Here we have 9 crystals of space group Cm, and we want the one whose minimum direct gap is 3.81 eV, give or take 0.08 eV. The minimum direct gap of each candidate gets calculated with LDA in GPAW, one after the other.

From earlier calculations we already know the formation energy of each candidate:

| candidate | formation energy (eV/atom) |
|---|---|
| ZnCd3Te4 | -0.36 |
| BaZr2PbO6 | -3.24 |
| ZnCd3Se4 | -0.56 |
| Ge5Te4S | -0.14 |
| Zn5CdO6 | -1.59 |
| Mg2Zn3O5 | -2.18 |
| ZnCd3S4 | -0.73 |
| Mg2ZnSeS2 | -1.21 |
| MgZnO2 | -2.32 |

Here is what guides the choice: among crystals of space group Cm, a higher formation energy mostly goes with a smaller minimum direct gap, going by earlier results.

The search opens with Mg2ZnSeS2, with a minimum direct gap of 2.36 eV. This undershoots. The search turns to MgZnO2, whose formation energy is lower at -2.32 eV/atom. The result is 2.03 eV. That didn't go as expected. With MgZnO2 we landed further from the target, so clearly the formation energy isn't all that matters. A candidate with a lower formation energy should bring the value up. The next one is BaZr2PbO6, whose formation energy is -3.24 eV/atom, and it gives 3.77 eV. This is the crystal that meets 3.81 eV, and we stop.